### Picking a crystal by its Young's modulus from crystals that contain gallium

In this exercise I search 10 crystals that contain gallium for a Young's modulus of 80.66 GPa, within 3.00 GPa, calculating one candidate at a time with AM05 in SIESTA. From earlier calculations I already know the volume per atom of every candidate:

```
candidate   structure  volume per atom (Å³)
GaB3P4          P-43m                 13.72
Rb2GaInSe4      I-42m                 30.12
LiGa2Pt       Heusler                 14.23
Sc2GaInO6         R-3                 12.30
AlGaSbAs         P3m1                 26.07
LiGa2Pd       Heusler                 14.19
GaCuO2           R-3m                 11.02
GaIn3P4         P-43m                 24.44
LiGa            Fd-3m                 14.81
Ga2SbP          P-4m2                 24.66
```

For crystals that contain gallium, a larger volume per atom has mostly gone with a lower Young's modulus in earlier results, and this guides my choice.

I start with LiGa2Pt. The calculation gives 97.18 GPa. The result is above the target. I therefore choose LiGa, with a larger volume per atom of 14.81 Å³, and get 82.14 GPa. That fits 80.66 GPa within the tolerance, and the search ends after two runs.